Searching crystals that contain lanthanum for a target volume per atom

The aim is to find, among 8 crystals that contain lanthanum, a crystal whose volume per atom comes to 10.193 Å³ within 0.300 Å³. The volume per atom of one candidate at a time is calculated with MACE-MPA-0 in MACE 0.3.16.

The known mean atomic masses of the candidates are given in the table that follows.

| candidate | structure | mean atomic mass (u) |
|---|---|---|
| LaBN2 | P-1 | 44.43 |
| La2Sc8AlInN12 | C2/m | 39.47 |
| La2Ti2SO5 | P4/mmm | 48.56 |
| La2ZnSiO6 | P4/mmm | 46.73 |
| KLaHf2O6 | C2/m | 63.10 |
| NaLaBi | I4/mmm | 123.63 |
| LaAlO3 | Imma | 42.78 |
| LaTiAl2O6 | P4/nbm | 33.67 |

Since earlier results for crystals that contain lanthanum show that those with a higher mean atomic mass mostly also have a larger volume per atom, the mean atomic mass served as a guide in choosing the next candidate.

A first calculation, for KLaHf2O6, returns 19.111 Å³.

That result is too high, so the next candidate is a crystal with a lower mean atomic mass: LaTiAl2O6, whose mean atomic mass is 33.67 u. It gives 10.383 Å³.

With this the search ended, since this crystal meets the target of 10.193 Å³, after two runs in total.